Which of 17 crystals that contain cobalt has a density of states near the Fermi level of 0.32 states/eV per atom, within 0.04 states/eV per atom? The density of states near the Fermi level is calculated with LDA in SIESTA, one candidate at a time. For each candidate, the mean nearest-neighbour distance is known from earlier calculations. The table shows these values.

```
candidate	structure	mean nearest-neighbour distance (Å)
FeCo2Pt	P2/m	2.53
V2CoPtSi4	Pm	2.36
CoPdPtW	Pmmm	2.63
Co2PtIrSi4	Pm	2.28
CoPtSi2	Pmc2_1	2.28
CoPdTe2Se2	P2/m	2.45
CoPb	CsCl type	2.78
CoIrSb2O6	P4mm	2.00
CoNi2Sn6	I4/mmm	2.65
CdCoIrSi	P4mm	2.47
Fe4Co	I4/mmm	2.39
Co5RuW2	Amm2	2.47
Co2NiSn	Heusler	2.51
CaCoO2	P4/mmm	2.00
CoPdSi2	P2_1/m	2.29
Ti3Co3Si2Ge	P-6	2.38
CoPdSiGe	P4mm	2.36
```

For crystals that contain cobalt, mean nearest-neighbour distance and density of states near the Fermi level mostly rise together in earlier results. A larger mean nearest-neighbour distance thus points to a higher density of states near the Fermi level. This rule is limited to crystals that contain cobalt.

First comes CoPb. The calculated density of states near the Fermi level is 1.09 states/eV per atom. Too high. Next comes V2CoPtSi4, whose mean nearest-neighbour distance is smaller at 2.36 Å. Its result is 0.53 states/eV per atom. This is too high. The next candidate should have a smaller mean nearest-neighbour distance. Co2PtIrSi4, at 2.28 Å, gives 0.28 states/eV per atom. This is within the tolerance. The search is complete.